**Screening crystals of space group P2/m for a crystal with a given effective hole mass**

We screen 8 crystals of space group P2/m for an effective hole mass of 1.4 mₑ, allowing 0.1 mₑ, with sequential PBEsol+U calculations in VASP 6.6.1. The table below gives the band gap of every candidate from earlier calculations.

| candidate | band gap (eV) |
|---|---|
| BaSrMg4Sb4 | 0.747 |
| SrYbMg4Sb4 | 0.612 |
| Si3GeO8 | 3.674 |
| SrEuMg4Sb4 | 0.573 |
| GeSn3O8 | 0.821 |
| SrCaMg4Sb4 | 0.715 |
| Hf3GeO8 | 2.477 |
| Ti3GeO8 | 1.928 |

In earlier results for crystals of space group P2/m, crystals with a larger band gap mostly show a larger effective hole mass. The search relies on this trend. Ti3GeO8 comes first, with a calculated effective hole mass of 1.8 mₑ. Since the result is too high, the next candidate has a smaller band gap. BaSrMg4Sb4 (0.747 eV) gives 0.2 mₑ. To bring the value up, we move to GeSn3O8, which has a larger band gap (0.821 eV). Its result is 1.4 mₑ. This crystal fulfils the criterion, which concludes the search.